Search over pressure for a target volume per atom in Al (fcc)

We look for the pressure that gives Al (fcc) a volume per atom of 14.92 Å³, to within 0.10 Å³, using PBEsol in VASP 6.6.1. We can run the calculations only at 0, 4, 8 and 16 GPa.

We start at 16 GPa and get 14.06 Å³.
The value so far is too low. Since pressure lowers the volume per atom, the next run moves to 8 GPa, which gives 14.93 Å³.
Done after two runs: 8 GPa yields 14.93 Å³, close enough to 14.92 Å³.
We interpolate between runs and find that exactly 14.92 Å³ corresponds to about 8.09 GPa.